The question was at which biaxial strain in the (100) plane the density of Th3Si2 (P4/mbm) reached 9.97 g/cm³, within 0.03 g/cm³. I answered it with calculations using r2SCAN in the unnamed code. Runs were possible at -2, -1, 0, +1 and +2 % and at no other settings.

At 0 %, the first result was 9.71 g/cm³. Since stretching a crystal usually lowers its density and the current value was too low, the next run went to -1 %. That run gave 9.84 g/cm³. The last two runs, joined by a straight line, pointed to about -2.0 %. The closest setting I could use was -2 %, and it gave 9.97 g/cm³. That was within the tolerance of the target, so the search stopped there.